**A search by effective electron mass among crystals of space group P3m1 that contain oxygen**

Among 11 crystals of space group P3m1 that contain oxygen, we look for one that reaches an effective electron mass of 0.35 mₑ, within 0.04 mₑ, calculating each candidate with PBEsol in GPAW. Earlier calculations give the band gap of each candidate, as the following table lists.

| candidate | band gap (eV) |
|---|---|
| MgZn4CdO6 | 0.3 |
| LaScO3 | 3.5 |
| Cd4SiGeO8 | 1.0 |
| SiSn3O8 | 1.9 |
| MgCd3Sn4O8 | 0.4 |
| Si2GeSnO8 | 3.1 |
| MgZnGe2O4 | 0.7 |
| Ti3GeO8 | 3.5 |
| Zn4SiGeO8 | 1.9 |
| MgZnCd2O4 | 0.3 |
| ScAlO3 | 3.5 |

Among crystals of space group P3m1 that contain oxygen, a larger band gap mostly goes with a larger effective electron mass, as earlier results show. The search uses this to choose its candidates.

The first candidate, ScAlO3, gives 0.45 mₑ.

Too high, so we pick a crystal with a smaller band gap, namely Si2GeSnO8 at 3.1 eV. It yields 0.58 mₑ.

Against the rule of thumb, Si2GeSnO8 takes us further from the target. The band gap does not decide the outcome alone. A smaller band gap should bring the value down, so we try SiSn3O8 (1.9 eV) and find 0.36 mₑ.

This value meets the target of 0.35 mₑ, so the search has found its crystal.